Matching a target surface energy within a set of films with (001) faces that contain platinum

The goal is a surface energy of 1.288 J/m², within 0.050 J/m², among 12 films with (001) faces that contain platinum. The candidates are calculated one by one with MEAM in LAMMPS. Earlier calculations already give the mean nearest-neighbour distance of each candidate, as listed in the table below.

```
candidate    crystal structure    film  mean nearest-neighbour distance (Å)
Pt(001)                    fcc  21.8 Å                               2.7585
Ni3Pt2(001)               C2/m   8.4 Å                               2.4831
Ni2Pt(001)                Immm  11.6 Å                               2.5131
VPt2(001)                 Immm  12.6 Å                               2.6861
PtMo(001)                 Pmma  19.6 Å                               2.7238
TiPt8(001)              I4/mmm   5.9 Å                               2.7346
Cu4Pt(001)                Immm  19.7 Å                               2.5385
Ni3Pt(001)                C2/c   5.5 Å                               2.4970
AlPt(001)                P2_13   7.3 Å                               2.4650
NiPt3(001)                C2/c   6.6 Å                               2.6521
Cu2Pt(001)                Immm  11.9 Å                               2.5478
CoPt(001)                 C2/m   8.8 Å                               2.5593
```

For films with (001) faces that contain platinum, earlier results suggest that the mean nearest-neighbour distance and the surface energy mostly rise together, so those with a larger mean nearest-neighbour distance tend to have a higher surface energy. This guides the choice. The first candidate is VPt2(001), and its surface energy comes out as 2.908 J/m². The target lies below this value. The next crystal should have a smaller mean nearest-neighbour distance, and Ni3Pt2(001), at 2.4831 Å, is chosen. Its result is 2.041 J/m². Because the result is too high, we choose AlPt(001) next, whose mean nearest-neighbour distance of 2.4650 Å is smaller. Its value is 1.262 J/m². That matches the target of 1.288 J/m² closely enough, and this crystal is the one the search was after.